### Selecting among crystals of three elements a crystal with a prescribed longitudinal speed of sound

Using PET-MAD-S 1.6 in UPET 0.3.1, the longitudinal speed of sound is calculated for one candidate after another, in order to find which of 11 crystals of three elements reaches 3.70 km/s within 0.10 km/s.

The table below lists the mean atomic mass of each candidate, which is already known.

| candidate | structure | mean atomic mass (u) |
|---|---|---|
| BaCuTe2 | P4/nmm | 114.02 |
| Cd4PbS5 | I4/mmm | 81.71 |
| TiV2H4 | I4_1/a | 21.97 |
| TlGeI3 | Cmcm | 131.54 |
| Mg3BiH3 | Pm-3m | 40.70 |
| In4Sb3P | P-43m | 106.94 |
| MoGeS4 | Imma | 49.47 |
| Hf2GaC | R-3m | 109.68 |
| TlSiP | R3m | 87.81 |
| Y2InN3 | P-3m1 | 55.78 |
| MgZnSe2 | R-3m | 61.91 |

The choice is guided by earlier results for crystals of three elements: where the mean atomic mass is higher, the longitudinal speed of sound mostly takes a smaller value.

Starting with BaCuTe2, the calculated longitudinal speed of sound is 3.00 km/s.

The value is too low. Taking TlSiP next, whose mean atomic mass is 87.81 u and thus lower, gives 4.26 km/s.

The last two results, joined by a straight line, point to a mean atomic mass of about 99.46 u. The nearest candidate left is In4Sb3P (106.94 u), which gives 3.71 km/s.

This crystal is therefore the one sought, and the search ends.